### A search over crystals with the wurtzite structure for a given elastic constant C12

Which of 13 crystals with the wurtzite structure has an elastic constant C12 of 29 GPa, within 4 GPa? The elastic constant C12 is calculated for one candidate at a time, with PBEsol in CP2K. For each candidate, the mean nearest-neighbour distance has already been calculated. These values are collected in the following table.

```
candidate  mean nearest-neighbour distance (Å)
CdS                                      2.534
AlAs                                     2.476
InSb                                     2.845
BAs                                      2.074
CdTe                                     2.829
GaN                                      1.955
ZnTe                                     2.645
CdSe                                     2.647
InAs                                     2.652
WC                                       1.969
GaAs                                     2.468
BP                                       1.955
BN                                       1.564
```

The choice is guided by earlier results for crystals with the wurtzite structure, which show that those with a larger mean nearest-neighbour distance mostly have a lower elastic constant C12. For WC, taken first, the result is 195 GPa. Too high. We move to a larger mean nearest-neighbour distance and take CdTe, whose mean nearest-neighbour distance is 2.829 Å. The result is 35 GPa. The value is above the target, which points to a larger mean nearest-neighbour distance. Accordingly, InSb (mean nearest-neighbour distance 2.845 Å) is calculated and gives 30 GPa. The result falls within the tolerance, and the search among the crystals stops here after three runs.